A crystal with a chosen ionisation energy among films that contain oxygen

The task is to find which of 11 films that contain oxygen has an ionisation energy of 5.4 eV, within 0.1 eV. The ionisation energy is calculated for one candidate at a time, with SCAN in VASP. The crystal structures were relaxed beforehand with PBEsol.

The table below shows the band gap for each candidate. These values come from earlier calculations.

```
candidate       crystal structure                     film  band gap (eV)
SiGeO4(110)                I4_1md                    4.3 Å           3.71
Sn3Se2O4(001)                   –   8 Å, Se at the surface           0.90
BeO(11-20)               wurtzite                    8.1 Å           6.75
Ti3SeO5(001)                    –  14 Å, Se at the surface           1.90
HfTiO4(110)                I4_1md                    4.7 Å           4.24
MgTa2O6(001)             P4_2/mnm                   18.4 Å           3.05
Mg2ZnO3(10-10)              P-3m1                   10.4 Å           0.32
TaAlTeO3(001)                   –  10 Å, Te at the surface           0.23
MgWO4(110)               I4_1/amd                    4.8 Å           3.99
TiO2(10-11)                P3_121                    7.8 Å           3.81
Zr3Se2O4(100)                   –   8 Å, Se at the surface           2.20
```

The candidates are films that contain oxygen. For such films that contain oxygen, earlier results link a larger band gap with a higher ionisation energy in most cases. The choice relies on this link.

A first calculation for Zr3Se2O4(100) gives 6.7 eV. This lies above the target. The search moves to a smaller band gap. The candidate is Mg2ZnO3(10-10) (0.32 eV), and it gives 4.0 eV. A linear estimate from the last two results points to a band gap near 1.29 eV. The closest candidate left is Sn3Se2O4(001), with 0.90 eV. Its result is 6.2 eV. In total, three runs were made. None produced the wanted crystal. Judging by the results and the guiding rule, the band gap sought lies between 0.32 eV and 0.90 eV. No remaining candidate has a band gap in that span. The closest value, 6.2 eV, belongs to Sn3Se2O4(001).